The aim is to find, among 12 crystals that contain aluminium, one with a minimum direct gap of 4.44 eV, within 0.20 eV. Candidates are calculated one by one with r2SCAN in the unnamed code.

Earlier calculations provide these formation energies for the candidates:

```
candidate            formation energy (eV/atom)
AlGaAs2N4 (P3m1)                          -0.03
Al5As2P3 (I-4m2)                          -0.70
Al3GaInP5 (R3m)                           -0.61
AlGa2In2As5 (I-4m2)                       -0.45
ScAl2InN4 (P4/mmm)                        -1.00
AlGa2InSb4 (Pmm2)                         -0.23
AlGaIn2P4 (Cm)                            -0.49
Al2O3 (R-3c)                              -3.31
AlGa3P4 (Amm2)                            -0.58
AlGaBAs3 (P3m1)                           -0.20
LaYAl2O6 (P-3m1)                          -3.41
Sr3Al2O6 (I4/mmm)                         -3.17
```

Earlier results for crystals that contain aluminium show that a higher formation energy mostly goes with a smaller minimum direct gap. This guides the choice.

First calculated is AlGaBAs3: 0.53 eV. The value falls short of the target, which points to a lower formation energy. Sr3Al2O6, with -3.17 eV/atom, gives 2.78 eV. Since the result lies below the target, LaYAl2O6 comes next, with a lower formation energy of -3.41 eV/atom. Its value is 4.39 eV. This is the crystal the search was looking for.